### Finding the strain along [100] under uniaxial stress that gives Al2GaInN4 (Pm) a chosen minimum direct gap

The target is a minimum direct gap of 2.928 eV for Al2GaInN4 (Pm), within 0.009 eV, and the variable to adjust is the strain along [100] under uniaxial stress. Each run was a calculation with HSE06@PBE in GPAW. All structures had first been relaxed with PBEsol, and these relaxed structures were then used for the calculations. Only a fixed set of settings was available for the calculations, namely -0.75, 0, +0.75 and +1.5 %, so the answer has to be one of these.

At 0 %, the first calculation gives 2.865 eV. This is too low, and one run does not show which way to go, so a second run was made at +1.5 %. It gives 2.736 eV.

The last two runs, joined by a straight line, point to about −0.73 %. At −0.75 %, the closest setting to that, the value is 2.922 eV. This lies close enough to the target of 2.928 eV, and the search was therefore stopped after three runs.

The table below lists all of the runs described above, in the order in which they were carried out.

| strain (%) | minimum direct gap (eV) |
|---|---|
| 0 | 2.865 |
| 1.5 | 2.736 |
| −0.75 | 2.922 |